We want to know at which pressure the volume per atom of Al2CO (P-6m2) comes to 10.05 Å³, allowing a deviation of 0.02 Å³. Calculations with PBEsol in Quantum ESPRESSO 7.5 give the answer. Keep in mind that the settings are fixed in advance. Only 0, 3, 6 and 9 GPa can be used.

As a starting point, we take 0 GPa. The result is 10.51 Å³. At this point the value is too high. It is known that pressure lowers the volume per atom, so the search moves to 6 GPa. The result there is 10.19 Å³.

If we draw a straight line through the last two results, it meets the target at roughly 8.6 GPa. We use the closest setting, 9 GPa, and obtain 10.04 Å³. With this result close enough to 10.05 Å³, the search ends after three runs.